Among 10 crystals that contain sulfur, which has a Fermi velocity of 7.9 ×10⁵ m/s? We accept a deviation of 0.1 ×10⁵ m/s. The Fermi velocity comes from LAK calculations in VASP, one candidate at a time. r2SCAN was used for the relaxation that preceded these calculations.

The mean atomic mass of every candidate is known in advance. It is listed below.

| candidate | mean atomic mass (u) |
|---|---|
| In2TeS (R-3m) | 97.3 |
| HgSnTeS (P4/mmm) | 119.7 |
| Ti2SeS (Imm2) | 51.7 |
| NbS (NiAs type) | 62.5 |
| ScNbCS (R3m) | 45.5 |
| V2SeS (Imm2) | 53.2 |
| Hg2SeS (R-3m) | 128.1 |
| AgAuSeS (R3m) | 104.0 |
| LiMoS2 (R-3m) | 41.8 |
| Cd2TeS (R-3m) | 96.1 |

A guide for crystals that contain sulfur: when the mean atomic mass is higher, the Fermi velocity is mostly higher. Earlier results show this.

1. The first candidate is NbS. Its Fermi velocity comes out as 5.5 ×10⁵ m/s.
2. That is too low. So we take a crystal with a higher mean atomic mass: HgSnTeS, at 119.7 u. It gives 7.9 ×10⁵ m/s.

That matches the target of 7.9 ×10⁵ m/s. The search ends here.